Setting the mean nearest-neighbour distance of NbAl5 (P6_322) by adjustment of strain along [0001] under uniaxial stress

For NbAl5 (P6_322), the strain along [0001] under uniaxial stress is varied until the calculated mean nearest-neighbour distance equals 2.797 Å within 0.002 Å. All runs use PBE in the unnamed plane-wave code. Only the following settings can be evaluated: -1.6, -0.8, 0, +0.8 and +1.6 %.

A first calculation at 0 % yields 2.810 Å. With the result too high, the next setting is chosen on the side indicated by physics: stretching a crystal usually moves its atoms apart. The run at -1.6 % returns 2.785 Å.

A linear estimate from the last two runs places the target near -0.83 %. The run is therefore made at -0.8 %, the closest available setting, and gives 2.797 Å. This is within the tolerance of the target, and the search ends.